**Setting biaxial strain in the (001) plane so that BaPt2S3 (P4_12_12) has the wanted minimum direct gap**

PBE calculations in SIESTA 5.4.2 are used to find the biaxial strain in the (001) plane at which BaPt2S3 (P4_12_12) has a minimum direct gap of 1.24 eV, to within 0.01 eV. Calculations can be done at -1.6, -0.8, 0, +0.8 and +1.6 % only.

Initial setting 0 % gives 1.21 eV.

Below target. To find the direction, a second run at −1.6 %: 1.24 eV.

That lies close enough to the target of 1.24 eV, and the search stops here after two runs.